The aim is to find, among 9 films with (100) faces that contain selenium, a crystal whose minimum direct gap is 0.6 eV within 0.1 eV. Each candidate is calculated in turn with PBEsol in VASP. The mean nearest-neighbour distance of each candidate is known from earlier calculations. The values are listed below.

| candidate | crystal structure | film | mean nearest-neighbour distance (Å) |
|---|---|---|---|
| ZnCd2SeS2(100) | I-4m2 | 8.1 Å | 2.41 |
| Cd2TeSe(100) | Pmn2_1 | 4.4 Å | 2.62 |
| ZrSe2(100) | Pca2_1 | 6.7 Å | 2.54 |
| Zn4CdSe5(100) | I-4m2 | 6.1 Å | 2.43 |
| Sc2GeTe3Se(100) | Imm2 | 8.6 Å | 2.69 |
| Cd5Se2S3(100) | I-4m2 | 8.4 Å | 2.51 |
| Te8Se(100) | C2 | 14.8 Å | 2.79 |
| Cd5SeS4(100) | Imm2 | 6.2 Å | 2.49 |
| Zn2HgTe2Se(100) | Imm2 | 4.3 Å | 2.51 |

Earlier results for films with (100) faces that contain selenium show that those with a larger mean nearest-neighbour distance mostly have a smaller minimum direct gap. This guides the choice among the candidates. For Cd2TeSe(100), the first candidate, the minimum direct gap is 2.2 eV. Too high a result calls for a larger mean nearest-neighbour distance. The candidate Te8Se(100), at 2.79 Å, gives 0.5 eV. The result agrees with the target of 0.6 eV within the tolerance. This crystal is the one looked for.